**Screening crystals that contain nitrogen for a given maximum zone-centre phonon frequency without LO shift**

Using UPET 0.3.1 with PET-OMat-S, we calculate the maximum zone-centre phonon frequency without LO shift of 10 crystals that contain nitrogen one by one until one comes to 644 cm⁻¹, within 9 cm⁻¹.

For each candidate, the mean nearest-neighbour distance is known from earlier calculations and is shown below.

```
candidate            mean nearest-neighbour distance (Å)
Na2PbPN (P4/mmm)                                  2.5101
B4AsP2N (Amm2)                                    1.8011
Al2In6PN7 (Cm)                                    2.0952
Y2ScGaN4 (R-3m)                                   2.3033
TiTaN2 (Imm2)                                     2.1917
Ga3P2N (P3m1)                                     2.1794
HfTiN2 (C2/m)                                     2.1591
La2Mn2N3Cl3 (P-6m2)                               2.2929
Ti2Nb3VN6 (Cm)                                    2.0962
RuMoN2 (R-3m)                                     2.1540
```

The choice is guided by earlier results for crystals that contain nitrogen: where the mean nearest-neighbour distance is larger, the maximum zone-centre phonon frequency without LO shift is mostly lower. We begin with Na2PbPN, which gives 431 cm⁻¹. Too low. The next choice is TiTaN2, whose mean nearest-neighbour distance of 2.1917 Å is smaller, and its result is 595 cm⁻¹. From the last two results, a linear estimate points to a mean nearest-neighbour distance of roughly 2.0966 Å. Among those left, Ti2Nb3VN6 is closest with 2.0962 Å. It returns 640 cm⁻¹. This crystal falls within the tolerance and is therefore the match. The search took three runs.